For Hf5NbC6 (C2/m), the task is to find the share of Hf replaced by Al at which the mean nearest-neighbour distance equals 2.20 Å to within 0.01 Å. The runs below are PBE calculations done in VASP. Keep in mind that the settings are fixed in advance. Only 0, 20, 60, 80 and 100 % can be used.

The first run, at 0 %, gives 2.29 Å.
The first run used a setting at one end of the range, and its value came out too high. Only settings on one side remain, so the next run uses 20 %. It gives 2.26 Å.
A linear estimate from the last two runs puts the target near 60 %. The nearest setting we can use is 60 %. It gives 2.20 Å.
That is close enough to 2.20 Å, and no further runs are needed.